At which biaxial strain in the (100) plane does the band gap of AlGaIn2N4 (Cm) reach 0.78 eV, within 0.01 eV? We answer this with calculations using PBEsol in VASP. Only a fixed set of settings is available. These are -1, -0.5, 0, +0.5 and +1 %.

The first setting tried is -0.5 %. It yields 0.86 eV. The value is too high. To find the direction, we try 0 %. This gives 0.82 eV. By a straight line through the last two points, the target lies at about +0.50 %. We run at +0.5 %, the nearest setting. This gives 0.78 eV. The tolerance is met. The search took three runs in total.